Here I determine, with PBE+D3 calculations in CP2K, the biaxial strain in the (001) plane at which Al4Sb3As (Amm2) has a mean nearest-neighbour distance of 2.6001 Å within 0.0010 Å. Runs were possible only at -0.8, 0, +0.8 and +1.6 %, so the answer is limited to these settings.

The run at 0 % comes first and gives 2.5857 Å.

So far the result is too low, and stretching a crystal usually moves its atoms apart. I therefore tried +1.6 % next and got 2.6001 Å.

This result is within the tolerance, which ends the search after two runs.